For NaI (rock salt), I look for the share of I replaced by Br that brings the band gap to 3.885 eV, with a tolerance of 0.020 eV. Each run is a PBEsol calculation in Elk. For this question, I am limited to 0, 25, 50, 75 and 100 %.

At 100 % the calculation gives 4.053 eV. At the extreme setting I started from, the result was too high. With just one direction left open, 75 % is next, and it gives 3.878 eV. The result is close enough to the target, so I end the search after two runs. Interpolating between the runs, I would reach exactly 3.885 eV at about 76.0 %.